Finding the pressure that gives LiSb3O8 (P2_1/c) the wanted density

For LiSb3O8 (P2_1/c), I'm looking for the pressure that gives a density of 6.23 g/cm³ ± 0.02 g/cm³, using PET-OMat-S in UPET. Calculations were possible at 0, 3, 6 and 9 GPa, and at no other settings.

Starting at 0 GPa gives 5.87 g/cm³.
The value so far is too low. Since pressure raises the density, the next run goes to 3 GPa, which gives 6.00 g/cm³.
The last two runs, joined by a straight line, hit the target at roughly 8.3 GPa. 9 GPa is the nearest setting I can use, and it gives 6.23 g/cm³.
Good enough. The search ends here, after three runs in total.